Which of these 14 crystals that contain lutetium has a band gap of 1.677 eV, give or take 0.200 eV? We work through them one by one with LDA runs in GPAW. All geometries had been relaxed with PBE before this step. The candidates with their known mean atomic mass:

| candidate | mean atomic mass (u) |
|---|---|
| LuYTa2O8 (P2) | 62.8 |
| LuCo3P2 (P6/mmm) | 69.0 |
| Lu2TaNbO8 (P2) | 62.6 |
| LuYSi2O7 (C2) | 39.3 |
| LuOs2Si2 (I4/mmm) | 122.3 |
| Cs2LaLuS4 (C2/m) | 88.5 |
| Lu3ScS4 (Pm-3m) | 87.3 |
| LuNbSi2O8 (I-4m2) | 37.7 |
| LuYO3 (P6_3/mmc) | 62.4 |
| Rb2LaLuS4 (C2/m) | 76.6 |
| LuPb2 (I4/mmm) | 196.5 |
| SrLuCuS3 (Cmcm) | 70.4 |
| LuYAl2O6 (I-42m) | 41.4 |
| LuAlO3 (R32) | 50.0 |

Earlier work on crystals that contain lutetium suggests a rule of thumb: where the mean atomic mass is higher, the band gap is mostly smaller. We follow it here.

The first run is Rb2LaLuS4, giving 2.216 eV. The last result is above the target, so the search moves to a higher mean atomic mass. Cs2LaLuS4, with 88.5 u, gives 2.037 eV. Drawing a straight line through the two latest points suggests a mean atomic mass near 112.4 u. So next is LuOs2Si2 (122.3 u): 0.000 eV. After three runs, the search ends without a suitable crystal. By the guiding rule and what we've computed, its mean atomic mass should lie between 88.5 u and 122.3 u. No untried candidate does. The best we got was 2.037 eV, for Cs2LaLuS4.